## Finding the biaxial strain in the (0001) plane that gives Ga6AsN5 (P31m) a wanted volume per atom

For Ga6AsN5 (P31m), we search for the biaxial strain in the (0001) plane that yields a volume per atom of 13.336 Å³, allowing a deviation of 0.020 Å³. Each trial is a calculation with SevenNet-0 in SevenNet 0.13.0. The settings available for the runs are limited to -0.8, 0, +0.8 and +1.6 %.

At 0 %, the initial run gives a value of 13.472 Å³. The result up to this point is too high. It is known that stretching a crystal usually gives it more volume, so the setting has to be shifted accordingly, and with −0.8 % the calculation gives 13.332 Å³. The run at −0.8 % gives 13.332 Å³, which meets the target of 13.336 Å³. In total, two runs were needed. The runs, interpolated, put the setting for exactly 13.336 Å³ at approximately −0.777 %.